**Biaxial strain in the (100) plane as a control on the volume per atom of GePb2C (Cm)**

To determine the biaxial strain in the (100) plane that gives GePb2C (Cm) a volume per atom of 23.469 Å³ (within 0.040 Å³), I performed calculations with PBEsol in the unnamed plane-wave code. The available data are limited to the settings -3, -2, -1 and 0 %.

I started the search at -3 %, where the value comes out as 22.887 Å³. The search has so far produced a value that is too low. As stretching a crystal usually gives it more volume, the setting to try next is -2 %. Its result is 23.171 Å³. From the last two runs, a linear estimate puts the target at roughly -1.0 %. At -1 %, the nearest available setting, the result is 23.449 Å³. This meets the target of 23.469 Å³ within the tolerance, which concludes the search.